I am searching 10 crystals that contain vanadium for a formation energy of -0.57 eV/atom, within 0.03 eV/atom, calculating one candidate at a time with PET-OMAD-S in UPET 0.3.1. From earlier calculations I already have the volume per atom of each candidate:

| candidate | structure | volume per atom (Å³) |
|---|---|---|
| YNbV5Sn6 | Cmm2 | 18.468 |
| TaVN2 | P321 | 10.274 |
| HfVCN | R3m | 10.188 |
| TaV2B6 | R-3m | 8.194 |
| Hf2V2CN3 | C2/m | 10.149 |
| V6SiAs | Pm-3 | 12.648 |
| VN | WC type | 8.328 |
| Ta3VC4 | P2_1/m | 10.437 |
| VN | zinc blende | 10.500 |
| TaV4Si3 | I4/mcm | 13.447 |

Among crystals that contain vanadium, a larger volume per atom has mostly gone with a higher formation energy in earlier results, so I let that guide the choice.

First run: Hf2V2CN3, with a formation energy of -1.30 eV/atom.

To bring the value up I chose YNbV5Sn6, whose volume per atom of 18.468 Å³ is larger. Its result is -0.30 eV/atom.

To bring the value down I chose TaV4Si3, whose volume per atom of 13.447 Å³ is smaller. Its result is -0.55 eV/atom.

This is within tolerance, so the search ends here after three runs.